The question here is at which biaxial strain in the (001) plane the mean nearest-neighbour distance of Si3Sn2 (Cm) reaches 2.537 Å, within 0.002 Å. Calculations with PBE in SIESTA 5.4.2 are used to answer it. Calculations are available only at the following settings: -2, -1, 0, +1 and +2 %.

Starting at 0 %, the result is 2.514 Å. The value so far is too low. Since stretching a crystal usually moves its atoms apart, the next setting to try is +1 %, which gives 2.526 Å. The last two runs, joined by a straight line, suggest about +1.9 %. We therefore try +2 %, the nearest available setting, which gives 2.537 Å. This is within the tolerance, so the search ends here after three runs.